Using PBEsol in VASP 6.6.1, I vary the pressure until the mean nearest-neighbour distance of TaNb3O8 (C2/m) is 1.995 Å to within 0.002 Å. The settings open to me are 0, 5, 10 and 15 GPa, and nothing else.

I started at 0 GPa and got 2.010 Å.

The current value is too high, and pressure usually brings the atoms closer together. That points me to 5 GPa, which came out at 1.995 Å.

That matches 1.995 Å within tolerance. Done.